We search for the biaxial strain in the (0001) plane that brings the volume per atom of FeNiO2 (P3m1) to 9.62 Å³. The tolerance is 0.03 Å³. All runs use SevenNet-0 in SevenNet 0.13.0. The runs are limited to -3.6, -2.4, -1.2 and 0 %.

We start at 0 %. The result is 10.13 Å³. The value so far is too high. We know that stretching a crystal usually gives it more volume. This points to -1.2 % as the next setting. It gives 9.98 Å³. By a linear estimate, the target lies at about -4.1 %. The next run is at -3.6 %, the nearest available setting. It yields 9.63 Å³. This result meets the target. The search stops after three runs.